**Using the biaxial strain in the (001) plane to bring the density of ScAlN2 (I4_1/amd) to a chosen value**

What we set out to find was the biaxial strain in the (001) plane that brought the density of ScAlN2 (I4_1/amd) to 4.05 g/cm³ within 0.01 g/cm³, using SevenNet-0 calculations in SevenNet. Only the settings -0.8, 0, +0.8 and +1.6 % are admissible for the calculations.

To begin with we ran at +1.6 %, and the result was 4.00 g/cm³.
Since stretching a crystal usually lowers its density, and our value was too low, we went to 0 % next. It came out at 4.09 g/cm³.
A straight line through the last two runs reached the target at about +0.71 %. The nearest setting available was +0.8 %, and it gave 4.05 g/cm³.
This was close enough to 4.05 g/cm³, so no further runs were needed.